Among 9 crystals that contain tin, one with a mean nearest-neighbour distance of 2.74 Å, within 0.03 Å, is sought. Each candidate gets its own r2SCAN calculation in the unnamed plane-wave code. Candidates with their known mean atomic mass:

| candidate | mean atomic mass (u) |
|---|---|
| Ti2SnPbO6 (P4/mmm) | 51.76 |
| LaAlSnPbO6 (F-43m) | 58.78 |
| Be3Sn (P-6m2) | 36.44 |
| Si3SnO8 (Pmmm) | 27.58 |
| CaGe2Sn2 (P-3m1) | 84.55 |
| Sr2HfSnO6 (I4/m) | 56.84 |
| SiSn (P2_1) | 73.40 |
| LiPd2Sn (Heusler) | 84.62 |
| CaCu2Sn2 (P4/nmm) | 80.92 |

Guide for the choice: in earlier results for crystals that contain tin, mean atomic mass and mean nearest-neighbour distance mostly rise together, a higher mean atomic mass with a larger mean nearest-neighbour distance. First candidate: LaAlSnPbO6, with a mean nearest-neighbour distance of 2.09 Å. That is below the target, so the next candidate should have a higher mean atomic mass: LiPd2Sn, whose mean atomic mass is 84.62 u. It gives 2.73 Å. This is the crystal sought, and the search ends.